Goal: among 15 crystals of three elements, find one with a band gap of 1.7 eV within 0.2 eV. The band gap is computed with HSE06 in VASP 6.6.1 for one candidate after another. The geometries come from an earlier relaxation with r2SCAN. I start from the mean atomic mass, which is available for all candidates:

```json
[
  {"candidate": "LuTaO4", "structure": "P2/c", "mean atomic mass (u)": 69.99},
  {"candidate": "Zn4Se3S", "structure": "P-6m2", "mean atomic mass (u)": 66.31},
  {"candidate": "Hg4Se3S", "structure": "P3m1", "mean atomic mass (u)": 133.92},
  {"candidate": "AgBiO2", "structure": "R-3m", "mean atomic mass (u)": 87.21},
  {"candidate": "Al2CS", "structure": "P-4m2", "mean atomic mass (u)": 24.51},
  {"candidate": "MgSnBi2", "structure": "R3m", "mean atomic mass (u)": 140.24},
  {"candidate": "NaPbSb", "structure": "P4/nmm", "mean atomic mass (u)": 117.32},
  {"candidate": "CdSnSe", "structure": "Cmme", "mean atomic mass (u)": 103.36},
  {"candidate": "Si5GeSn2", "structure": "P-42m", "mean atomic mass (u)": 56.31},
  {"candidate": "GaAgTe2", "structure": "I4/mcm", "mean atomic mass (u)": 108.20},
  {"candidate": "Ga3SbAs2", "structure": "P3m1", "mean atomic mass (u)": 80.13},
  {"candidate": "Hg3Te2Se", "structure": "Imm2", "mean atomic mass (u)": 155.99},
  {"candidate": "HfSiO4", "structure": "I4_1md", "mean atomic mass (u)": 45.10},
  {"candidate": "NaLi3H4", "structure": "Pm-3m", "mean atomic mass (u)": 5.98},
  {"candidate": "ZnWSe4", "structure": "Pnc2", "mean atomic mass (u)": 94.18}
]
```

Earlier results for crystals of three elements show that those with a higher mean atomic mass mostly have a smaller band gap. This relation guides the choice among the candidates.

The first calculation, for CdSnSe, gives a band gap of 0.0 eV.

Below the target, so next comes Zn4Se3S, whose mean atomic mass is lower at 66.31 u. It gives 1.7 eV.

That is within tolerance of the target, so this is the crystal the search was for.